Which of 10 crystals of space group P-42m has a density of 4.94 g/cm³, within a tolerance of 0.09 g/cm³? To answer this, the density is computed for each candidate in turn with PBE in GPAW. For all candidates, the mean atomic mass is available beforehand and appears in the table that follows.

| candidate | mean atomic mass (u) |
|---|---|
| Al2GaInN4 | 36.82 |
| SiGePb2C4 | 70.39 |
| Zr2HfTiSe8 | 86.71 |
| Zr2HfTiO8 | 44.73 |
| Zr2HfTiS8 | 55.44 |
| MgZn2GeO4 | 36.46 |
| AlGaIn2Sb4 | 101.67 |
| Ti4H5 | 21.83 |
| Zr3HfS8 | 59.05 |
| Zr4H5 | 41.10 |

For crystals of space group P-42m, the mean atomic mass and the density have been found to rise together in most cases, which informs the selection of the next candidate. The first calculation concerns MgZn2GeO4 and yields a density of 4.57 g/cm³. Because this value is below the target, the next calculation concerns Zr2HfTiO8, whose mean atomic mass is higher, at 44.73 u. It returns 6.74 g/cm³. The last two results, taken along a straight line, suggest a mean atomic mass near 37.87 u. Among those not yet calculated, Al2GaInN4 comes closest at 36.82 u. Its result is 4.99 g/cm³. With this value the search is complete, as this crystal meets the requirement.